Which of 10 crystals of space group P2_1/m that contain silicon reaches a transverse speed of sound of 2.450 km/s, within 0.030 km/s? To answer this, I computed the transverse speed of sound of one candidate at a time with SevenNet-0 in SevenNet. For all candidates the mean atomic mass is available beforehand. I list it in the following table.

| candidate | mean atomic mass (u) |
|---|---|
| NiPt3Si4 | 94.5 |
| Ni2SiGe | 54.5 |
| Ni4Si3Ge | 49.0 |
| K2SiSnCO7 | 29.1 |
| PdPt3Si4 | 100.5 |
| Pt2SiGe | 122.7 |
| CoNi2PtSi4 | 60.5 |
| TiNbSi4 | 42.2 |
| CoPt3Si4 | 94.6 |
| Pd4Si3Ge | 72.8 |

Earlier results for crystals of space group P2_1/m that contain silicon show that those with a higher mean atomic mass mostly have a lower transverse speed of sound. I used this trend to guide the choice of candidates. I started the search with CoPt3Si4, whose transverse speed of sound came out as 1.800 km/s. That is too low. Moving to a lower mean atomic mass, I calculated CoNi2PtSi4, whose mean atomic mass is 60.5 u, and found 2.438 km/s. This agrees with 2.450 km/s within the tolerance, so no further candidates needed to be examined.